What thickness of a film with (101) faces gives NiO (P4_2/mmc) the band gap we want?

At which thickness of a film with (101) faces does the band gap of NiO (P4_2/mmc) reach 1.224 eV, give or take 0.010 eV? Calculations with PBEsol+U in VASP can answer that. The crystal structures were relaxed beforehand with PBEsol, a different method from the one used for these values. The choice is limited to the settings that can actually be calculated, namely 4.9, 7.3, 9.7 and 12.1 Å.

The first run, at 4.9 Å, gives 1.029 eV. The opening run sat at one end of the range of settings, and its value was too low. With only one direction left to explore, we move to 9.7 Å, which produces 1.263 eV. The target sits between what 4.9 Å and 9.7 Å gave, so the next run goes in between, at 7.3 Å, and yields 1.217 eV. That does it. At 7.3 Å, the result of 1.217 eV meets the target of 1.224 eV, after three runs.